Looking among crystals of space group P3m1 that contain carbon for a given formation energy

I look among 14 crystals of space group P3m1 that contain carbon for one with a formation energy of −0.3275 eV/atom, to within 0.0800 eV/atom. Each candidate is calculated in turn with PBEsol in GPAW 26.7.0.

From earlier calculations I already have the volume per atom of each candidate:

```
candidate    volume per atom (Å³)
TaV2SiC2                     11.2
Si7C                         17.5
HfTa2CN2                     11.0
TaBC2                        10.1
NbSiGeC                      16.1
WSnC2                        14.2
Ta3Al2Mo3C4                  12.6
ZrSi7C8                      11.0
TiCr3Al2C2                   11.4
Sn5PbC6                      16.2
TiTa2Nb5C4                   13.6
Ti2SiCN2                      9.0
HfTi2CN2                     10.3
ZrHfCN                       12.1
```

My choice follows earlier results for crystals of space group P3m1 that contain carbon, in which a larger volume per atom mostly came with a higher formation energy.

1. I start with TaV2SiC2: −0.5586 eV/atom.
2. The result is too low. Next is TiCr3Al2C2, with a volume per atom of 11.4 Å³, which is larger. It gives −0.3548 eV/atom.

This is the crystal sought. Search finished after two runs.